Adjusting the share of Zn replaced by Mg to obtain a given lattice parameter a in Zn (hcp)

The aim here is to find the share of Zn replaced by Mg that gives Zn (hcp) a lattice parameter a of 2.8542 Å within 0.0300 Å. All calculations were done with r2SCAN in VASP 6.6.1. Only 0, 25, 87.5 and 100 % can be used as settings.

At 87.5 %, the first calculation yields 3.1204 Å.

Because the result is too high and a single point gives no direction, the next run was at 0 %. It yields 2.6224 Å.

A linear estimate from the last two points gives about 41 %, so I chose the nearest available setting, 25 %. This yields 2.8746 Å.

That is close enough to the target of 2.8542 Å, and no further runs were needed.